Our aim is to tune the strain along [010] under uniaxial stress until the transverse strain of Al2Ru (Fddd) equals 0.236 % within 0.030 %, with every step computed using PBEsol in VASP 6.6.1. In answering it, we can draw only on calculations at -1.5, -0.75, +0.75 and +1.5 %, the settings at which runs are possible.

We begin at +0.75 %, where the calculation yields -0.126 %. The result up to this point is too low. It is known that a crystal that is stretched in one direction usually shrinks across it, so the setting has to be shifted accordingly, and with -0.75 % the calculation gives 0.127 %.

From the last two points, a straight line hits the target at about -1.40 %. Running at -1.5 %, as close as the settings allow, yields 0.256 %. That is within the tolerance around the target of 0.236 %, which brings the search to an end.